Among 10 crystals that contain magnesium, one with a volume per atom of 11.969 Å³, within 0.700 Å³, is sought. Calculations use PBE in SIESTA, one candidate per run.

For guidance, the already known mean atomic mass of the candidates is tabulated below.

| candidate | mean atomic mass (u) |
|---|---|
| MgFeF4 (Cmmm) | 26.02 |
| Mg2Bi (antifluorite) | 85.86 |
| MgAgAuSn (F-43m) | 111.96 |
| MgCu4Sn (F-43m) | 66.20 |
| Mg5CoO6 (P3m1) | 23.04 |
| Ca4MgGe4Pb3 (P-43m) | 91.39 |
| SrMgS2 (R-3m) | 44.01 |
| MgZnGaCuS4 (I-4) | 43.90 |
| MgZn4S5 (R3m) | 44.61 |
| MgZnCd2O4 (P3m1) | 47.31 |

Earlier results for crystals that contain magnesium show that a higher mean atomic mass mostly goes with a larger volume per atom. This guides the choice among crystals that contain magnesium.

Starting with MgAgAuSn, the calculated volume per atom is 20.125 Å³.

The last value is too high. Moving to a lower mean atomic mass, the next candidate is Mg2Bi, with 85.86 u. It gives 31.075 Å³.

The value for Mg2Bi is further from the target than before, which the rule of thumb does not predict. Other factors besides the mean atomic mass apply, and the search proceeds. To bring the value down, a crystal with a lower mean atomic mass is taken: Mg5CoO6, at 23.04 u. Its result is 12.321 Å³.

The target of 11.969 Å³ is met by this crystal, and the search stops here.